This search finds the biaxial strain in the (10-10) plane that gives BaSi2 (CdI2 type) a volume per atom of 26.02 Å³, within 0.05 Å³. Each run is an r2SCAN calculation in VASP. The accessible settings are limited to -1.5, -0.75, 0, +0.75 and +1.5 %.

A first calculation at 0 % returns 25.51 Å³.
The value so far is too low. Since stretching a crystal usually gives it more volume, the next run uses +1.5 %, which gives 26.03 Å³.
The result lies close enough to 26.02 Å³, within the tolerance, and the search is complete.